### Crystals that contain bromine with a desired maximum zone-centre phonon frequency without LO shift

Which of 12 crystals that contain bromine has a maximum zone-centre phonon frequency without LO shift of 988.75 cm⁻¹, within 40.00 cm⁻¹? We calculate the maximum zone-centre phonon frequency without LO shift one candidate at a time with PBEsol in VASP.

Already known for all candidates is the mean atomic mass, shown below.

```
candidate       structure  mean atomic mass (u)
Cs2PdBr4           P4/mmm                 98.84
KHBr2              I4/mcm                 49.98
Sr2AsBr              R-3m                 82.52
BaIBr        half-Heusler                114.71
RbCdBr3            P6_3mc                 87.52
Cs3Rb2I3Br2        I4/mmm                111.02
RbBr          zinc blende                 82.69
K2HBrO             P2_1/m                 35.02
NaBrF6                R-3                 27.11
K4BrCl3              R-3m                 42.83
KInBrCl              P4mm                 67.32
K3Mo2BrO7        P6_3/mmc                 38.55
```

For crystals that contain bromine, earlier results link a higher mean atomic mass mostly to a lower maximum zone-centre phonon frequency without LO shift. This guides the selection. First, K4BrCl3 is calculated: 187.63 cm⁻¹. To raise the result, the next candidate has a lower mean atomic mass: K2HBrO at 35.02 u, yielding 3643.28 cm⁻¹. The linear estimate is a mean atomic mass of about 41.02 u. K3Mo2BrO7, whose mean atomic mass is 38.55 u, comes nearest and gives 957.52 cm⁻¹. The target is reached by K3Mo2BrO7, at 957.52 cm⁻¹.